Using PBEsol in ABINIT 10.8.3, we calculate the Fermi velocity of 8 crystals that contain ruthenium one by one until one reaches 6.088 ×10⁵ m/s within 0.100 ×10⁵ m/s. We take the crystal structures as relaxed with PBE and do not relax them again.

The table lists the mean atomic mass of each candidate, which is already known.

| candidate | structure | mean atomic mass (u) |
|---|---|---|
| RuMo | P-3m1 | 99 |
| RuMo | CsCl type | 99 |
| TaCoIrRu | Pmmm | 133 |
| NiRuBi2 | P-3m1 | 144 |
| TiTaRu2 | Heusler | 108 |
| TaRu | P4/mmm | 141 |
| TiAlRu2 | Heusler | 69 |
| YHfRu2 | P4/mmm | 117 |

Earlier work on crystals that contain ruthenium shows the Fermi velocity mostly rising together with the mean atomic mass, so candidates with a higher mean atomic mass are expected to have a higher Fermi velocity.

1. The first candidate is TiAlRu2, and its Fermi velocity comes out as 3.297 ×10⁵ m/s.
2. Too low. The next candidate, YHfRu2, has a higher mean atomic mass (117 u) and yields 6.748 ×10⁵ m/s.
3. A linear estimate from the last two results suggests a mean atomic mass of about 108 u. Among those left, TiTaRu2 is closest with 108 u. Its result is 3.347 ×10⁵ m/s.

The search rule, applied to the results so far, puts the mean atomic mass of the wanted crystal between 108 u and 117 u. No remaining candidate has a mean atomic mass in that window, so the screening stops here. The nearest value comes from YHfRu2, with 6.748 ×10⁵ m/s.